AlIn3P4 (R3m), strain normal to the plane. Want -1.128 %, within 0.100 %. Will scan biaxial strain in the (0001) plane. PBEsol calculations in ABINIT. We can compute at -2, -1, +1 and +2 % and at no other settings.

First run at -2 %: 1.229 %. Value too high at this point. A crystal that is stretched in a plane usually gets thinner across it, so we try +1 % next. The run gives -0.587 %. By a straight line through the last two points, the target lies at about +1.9 %. The run at +2 %, the closest setting available, gives -1.155 %. This is within the tolerance of the target. The search ends.